Biaxial strain in its plane needed to reach a target film height in WSeS (single layer)

Using PBEsol in CP2K 2026.2, we determine at which biaxial strain in its plane the film height of WSeS (single layer) comes to 3.240 Å, within 0.005 Å. For this question, results exist at -2, -1, 0, +1 and +2 % only.

The search starts at 0 %, and the value there is 3.253 Å. That lies too high. To learn which way the value moves, a second run is made at -1 %. It gives 3.277 Å. From the last two runs, a linear estimate places the target at roughly +0.5 %. The next run is at +1 %, the closest available setting, and yields 3.230 Å. The search ends without a match. Settings 0 % and +1 % sit next to each other and their results enclose 3.240 Å, yet both fall outside the tolerance. The best available choice is +1 %, giving 3.230 Å, and a straight line between the two results would reach the target near +0.6 %.